One candidate at a time, PBE calculations in the unnamed code give the defect formation energy of 12 cadmium vacancies in crystals that contain sulfur, with the aim of reaching 3.8 eV within 0.1 eV. Earlier calculations give the following outward shift of the neighbours for each of the candidates.

```json
[
  {"candidate": "Cd4SeS3", "crystal structure": "P3m1", "defect": "Cd vacancy (site 1 of 4), cell of 31 atoms", "mean outward shift of neighbours (Å)": -0.076},
  {"candidate": "CdHgSeS", "crystal structure": "P3m1", "defect": "Cd vacancy, cell of 35 atoms", "mean outward shift of neighbours (Å)": -0.080},
  {"candidate": "Zn3Cd3TeSe3S2", "crystal structure": "P31m", "defect": "Cd vacancy, cell of 35 atoms", "mean outward shift of neighbours (Å)": -0.202},
  {"candidate": "CdCu2SnS4", "crystal structure": "I-42m", "defect": "Cd vacancy, cell of 31 atoms", "mean outward shift of neighbours (Å)": -0.134},
  {"candidate": "ZnCd3Se3S", "crystal structure": "R3m", "defect": "Cd vacancy, cell of 31 atoms", "mean outward shift of neighbours (Å)": -0.141},
  {"candidate": "MgCdSeS", "crystal structure": "P3m1", "defect": "Cd vacancy, cell of 35 atoms", "mean outward shift of neighbours (Å)": -0.181},
  {"candidate": "MgCd4Te4S", "crystal structure": "Cm", "defect": "Cd vacancy (site 4 of 4), cell of 29 atoms", "mean outward shift of neighbours (Å)": -0.254},
  {"candidate": "Cd5Se4S", "crystal structure": "Imm2", "defect": "Cd vacancy (next to 4 Se), cell of 29 atoms", "mean outward shift of neighbours (Å)": -0.183},
  {"candidate": "Zn4Cd2Te3S3", "crystal structure": "Cm", "defect": "Cd vacancy (next to 2 S and 2 Te), cell of 35 atoms", "mean outward shift of neighbours (Å)": -0.371},
  {"candidate": "ZnCd3Se2S2", "crystal structure": "Cm", "defect": "Cd vacancy (next to 2 S and 2 Se), cell of 31 atoms", "mean outward shift of neighbours (Å)": -0.085},
  {"candidate": "Zn4Cd4Te7S", "crystal structure": "Cm", "defect": "Cd vacancy (site 3 of 4), cell of 31 atoms", "mean outward shift of neighbours (Å)": -0.200},
  {"candidate": "Cd4Hg2Se5S", "crystal structure": "Cm", "defect": "Cd vacancy (site 3 of 4), cell of 35 atoms", "mean outward shift of neighbours (Å)": -0.129}
]
```

Since earlier results for cadmium vacancies in crystals that contain sulfur show a larger outward shift of the neighbours mostly going with a higher defect formation energy, the outward shift of the neighbours is used to guide the choice.

Starting with the Cd vacancy in CdCu2SnS4, the calculation gives 2.0 eV. This is below the target, and the Cd vacancy in Cd4SeS3 is chosen next for its larger outward shift of the neighbours of -0.076 Å. It yields 3.8 eV. This crystal is the one that was looked for, and the search ends after two runs.